The question is at which biaxial strain in the (100) plane the in-plane stress of AlB2N3 (I-4m2) reaches 5.5 GPa, within 0.8 GPa. I answered it with LDA calculations in VASP 6.6.1. The set of possible settings is fixed: -1, -0.5, +0.5 and +1 %.

A first calculation at −1 % returns −8.4 GPa.

So far the value is too low. The next setting follows from the fact that more stretching needs more tensile stress, which points to +0.5 %. Its result is 4.0 GPa.

That moved toward the target without reaching it, so the next run is at +1 %. It gives 7.8 GPa.

No available setting hits 5.5 GPa within the tolerance. The target falls between +0.5 % and +1 %, and of these +0.5 % comes closest with 4.0 GPa. Linear interpolation between them puts the target at roughly +0.70 %.